To find the pressure that gives SiC (zinc blende) a Poisson's ratio of 0.1733 (within 0.0010), I ran a series of PBEsol calculations in VASP 6.6.1. Runs can be set up at 0, 2, 4 and 8 GPa, but not at any setting other than these.

A first run at 0 GPa comes out at 0.1699. The first run used a setting at one end of the range, and its value came out too low. That leaves only the settings on one side, so the next run uses 4 GPa. It gives 0.1826.

A linear estimate based on the last two runs suggests 1.1 GPa. The closest setting is 2 GPa, and the calculation there gives 0.1764. Between the neighbouring settings 0 GPa and 2 GPa the result passes through 0.1733, but neither run lands within tolerance, so no setting qualifies. The nearest is 2 GPa, giving 0.1764. A linear estimate between the two places the target near 1.0 GPa.

To keep track, this table collects each run mentioned above in chronological order.

| pressure (GPa) | Poisson's ratio |
|---|---|
| 0 | 0.1699 |
| 4 | 0.1826 |
| 2 | 0.1764 |